This memo describes a search among 12 crystals of space group I4/mmm for one with a shear modulus of 67.7 GPa, within 5.0 GPa. Candidates are calculated one by one with SevenNet-l3i5+D3(BJ) in SevenNet 0.13.0.

The table below lists the formation energy of each candidate, as known from earlier calculations.

```
candidate      formation energy (eV/atom)
Na5Cl4F                           −2.0166
Sc4AlN5                           −1.9036
Sr4Sb2O                           −1.6446
Zr2N2O                            −2.0531
Zr4HfO10                          −3.3951
Na4Li2CdBr8                       −1.6188
Cs2SnI4Br2                        −1.3235
Ba4ZrHf2PbO12                     −3.0202
Cd3Br4F2                          −1.2775
Sc4InN5                           −1.6516
Li2MgSb2O7                        −1.7398
Na2La2Si3O10                      −2.8155
```

Previous results for crystals of space group I4/mmm suggest that a higher formation energy is mostly accompanied by a lower shear modulus. The next candidate is chosen on this basis. The initial candidate is Ba4ZrHf2PbO12, which gives 86.9 GPa. With the result too high, a candidate with a higher formation energy is selected, namely Na2La2Si3O10 at −2.8155 eV/atom. It yields 68.6 GPa. The search is therefore complete, with this crystal as the result after two runs.